The task is to find, among 10 crystals of space group Imm2, a crystal with an effective hole mass of 0.208 mₑ, give or take 0.009 mₑ. Calculations with GLLB-SC, carried out in GPAW, are made for one candidate after another. The structures used here were not relaxed with the same method but had been relaxed beforehand with PBEsol.

The minimum direct gap of every candidate is already known from earlier calculations, as the following table shows.

| candidate | minimum direct gap (eV) |
|---|---|
| Al2InAs3 | 2.099 |
| Al2InSb3 | 1.732 |
| AlIn2AsP2 | 2.062 |
| Si5Sn | 0.913 |
| ZnSiO3 | 4.640 |
| ZnCd4Se2S3 | 1.784 |
| Si7Sn3 | 0.764 |
| B3P2N | 1.446 |
| Ga5SbAs4 | 0.350 |
| Al2InP3 | 2.797 |

Since earlier results for crystals of space group Imm2 show that a larger minimum direct gap mostly goes with a larger effective hole mass, the minimum direct gap of each candidate serves as a guide in choosing which one to try.

We start with AlIn2AsP2, for which the calculation gives 0.236 mₑ. Because the last value is too high, the next candidate should have a smaller minimum direct gap. ZnCd4Se2S3, at 1.784 eV, is chosen and yields 0.385 mₑ. The calculation for ZnCd4Se2S3 goes against the rule of thumb, since the result moved away from the target. Other factors besides the minimum direct gap matter, but we continue the search. Since the value lies above the target, we turn to a crystal with a smaller minimum direct gap, namely Si5Sn with 0.913 eV, and obtain 0.212 mₑ. Because this result meets the target of 0.208 mₑ within the tolerance, this crystal is the one the search was after.